## Which share of In replaced by Ga gives InP (rock salt) the mean nearest-neighbour distance I want

This page records a search for the share of In replaced by Ga that brings the mean nearest-neighbour distance of InP (rock salt) to 2.684 Å (tolerance 0.009 Å), using PBEsol in the unnamed code. Runs are possible at 0, 25, 50, 75 and 100 % and at no other settings.

At 75 % the result is 2.598 Å. The result is too low. I made a second run at 25 % to find the direction, and it gives 2.690 Å. This lies within the tolerance, which ends the search after two runs.